Let's find the biaxial strain in the (0001) plane at which the volume per atom of MgAl2SnO6 (P-3m1) hits 10.93 Å³, within 0.02 Å³. We use MACE with MACE-MPA-0+D3(BJ) for each run. Keep in mind that runs are possible only at -3, -2, -1 and 0 %, and at no other setting.

Starting at 0 %, we get 11.15 Å³. The value so far is too high. We know that stretching a crystal usually gives it more volume, so the next setting should be on the side this points to. That is -2 %, and it gives 10.92 Å³. That is within the tolerance of the target, so the search ends here.